**Finding a wanted surface energy among films with (010) faces that contain phosphorus**

In this section I look among 8 films with (010) faces that contain phosphorus for one whose surface energy is 1.283 J/m², to within 0.020 J/m². Each candidate was calculated in turn with PET-OMAD-S+D3(BJ), using UPET 0.3.1.

The following table summarises the mean nearest-neighbour distance of each candidate, taken from calculations carried out earlier.

| candidate | crystal structure | film | mean nearest-neighbour distance (Å) |
|---|---|---|---|
| Al3In2As4P(010) | Imm2 | 6.2 Å | 2.464 |
| Al5InP6(010) | Cm | 11.7 Å | 2.345 |
| In3SbAsP(010) | Imm2 | 8.9 Å | 2.600 |
| Al2InP3(010) | Imm2 | 11.9 Å | 2.360 |
| Al3SbAsP(010) | Cm | 6.1 Å | 2.406 |
| Al4SbAsP2(010) | Cm | 4.1 Å | 2.359 |
| Ga2In3AsP4(010) | Imm2 | 6.1 Å | 2.439 |
| GaIn2AsP2(010) | Imm2 | 8.2 Å | 2.456 |

My choice is guided by earlier results for films with (010) faces that contain phosphorus, in which those with a larger mean nearest-neighbour distance mostly show a lower surface energy.

For Al3In2As4P(010), the first candidate, I obtain 1.001 J/m². The result is below the target. Moving to a smaller mean nearest-neighbour distance, I took Al4SbAsP2(010), at 2.359 Å, which gives 0.901 J/m². With Al4SbAsP2(010) the value went the wrong way, against the expected tendency. Clearly the mean nearest-neighbour distance does not settle the matter alone, and the search goes on. As the value is too low, I went on to Al5InP6(010), whose mean nearest-neighbour distance of 2.345 Å is smaller. The calculation gives 1.284 J/m². With this, I have found the crystal sought. The search took three runs.